Searching crystals that contain aluminium for a given volume per atom

Among 11 crystals that contain aluminium, we look for one with a volume per atom within 0.500 Å³ of 12.526 Å³. Calculations with PBEsol in VASP are run for one candidate at a time. We already know the mean atomic mass of each candidate. The values are these:

| candidate | mean atomic mass (u) |
|---|---|
| Al8Cu3Ru (C222) | 42.30 |
| ScAl2GaO6 (P-3m1) | 26.46 |
| Al5Rh4Ru (P4/m) | 64.76 |
| AlGa3AsP3 (P3m1) | 50.50 |
| Zr3Hf3AlSn (R3) | 119.35 |
| Al5Ga2In3As10 (Pm) | 68.40 |
| LaAlO3 (P6_3/mmc) | 42.78 |
| AlGa2AsP2 (P3m1) | 50.55 |
| Al6Cu3Pt (Pm) | 54.76 |
| TiTaAl3Ni3 (R3m) | 60.73 |
| Al4Sb3As (P3m1) | 68.52 |

The choice is guided by earlier results for crystals that contain aluminium, in which a higher mean atomic mass mostly comes with a larger volume per atom.

We begin with AlGa3AsP3. Its volume per atom comes out as 20.811 Å³.

The result is above the target. We therefore turn to a crystal with a lower mean atomic mass, namely ScAl2GaO6 (26.46 u), and obtain 9.975 Å³.

The linear estimate from the last two results is a mean atomic mass of about 32.12 u. Of the crystals left, Al8Cu3Ru, at 42.30 u, is nearest, and it gives 14.775 Å³.

To summarize the outcome: the wanted crystal should have a mean atomic mass between 26.46 u and 42.30 u, judging by the results and by the rule used throughout. None of the untried candidates lies there, so the search stops without a match. For reference, the closest value is 14.775 Å³, found for Al8Cu3Ru.